The question here is which of 11 crystals that contain molybdenum reaches an effective hole mass of 1.21 mₑ, give or take 0.02 mₑ. We calculated the effective hole mass one candidate at a time, using LDA in CP2K. From earlier calculations we already know the band gap for every candidate. These values are shown here:

```
candidate   structure  band gap (eV)
MoSe2        P6_3/mmc          0.750
MoSeS              Pm          0.619
MoSeS            C2/m          0.726
MoSeS           P-3m1          0.497
Mo3Se2S4           Cm          0.749
Mo4Te7Se         P3m1          0.357
Mo4Se5S3           Cm          0.746
Mo2Se3S          Imm2          0.687
Mo4TeSe2S5         Pm          0.363
Mo2Se3S          P3m1          0.437
MoTe2        P6_3/mmc          0.647
```

To pick candidates, we used a trend from earlier results for crystals that contain molybdenum. There, a larger band gap mostly comes with a smaller effective hole mass.

1. For MoSeS (C2/m), our first candidate, we get an effective hole mass of 0.80 mₑ.
2. That falls short of the target. Moving to a smaller band gap, we tried Mo4Te7Se at 0.357 eV, which gives 1.22 mₑ.

That is close enough, so this is the one.